Our question is simple to state: what strain along [100] under uniaxial stress brings the volume per atom of Nb2Mo5 (Fmmm) to 16.497 Å³, to within 0.006 Å³? Calculations with CHGNet 0.3.0 in the chgnet package will tell us. Runs are available at -2, -1, 0, +1 and +2 % and at no other settings.

Our starting point is 0 %, which gives 16.516 Å³. The value so far is too high. We know that stretching a crystal usually gives it more volume, so the next setting to try is −2 %. It gives 16.459 Å³. From a linear estimate through the last two runs we get about −0.7 %, so we run at the nearest available setting, −1 %. It gives 16.493 Å³. That is within the tolerance, and no further runs are needed.